Screening of crystals that contain nitrogen for a target electronic permittivity

The task was to find which of 10 crystals that contain nitrogen had an electronic permittivity of 3.916, within 0.080. The electronic permittivity was calculated with PBEsol in the unnamed plane-wave code for one candidate at a time.

The table below lists the band gap of each candidate, taken from earlier calculations.

```
candidate   structure  band gap (eV)
AlGaInN3           Cc           1.66
ScGa2N3          Imm2           2.40
Ge5SnN8           I-4           1.32
ScBN2            P3m1           1.53
Sc4GaN5          I4/m           0.51
Hf2GeN4         I-42d           1.53
SiGe3N4O2          P1           3.23
Si2Ge3SnN8         C2           1.90
Ti2N2O         Cmc2_1           2.12
Si3Ge2PbN8         Pm           1.31
```

Among crystals that contain nitrogen, a larger band gap had mostly come with a lower electronic permittivity in earlier results, so this trend was followed when picking candidates.

First, ScGa2N3 was calculated, giving an electronic permittivity of 6.417. Since the result was above the target, I moved to a larger band gap and took SiGe3N4O2 (3.23 eV). This gave 3.940. This matched the target of 3.916, and the search was stopped.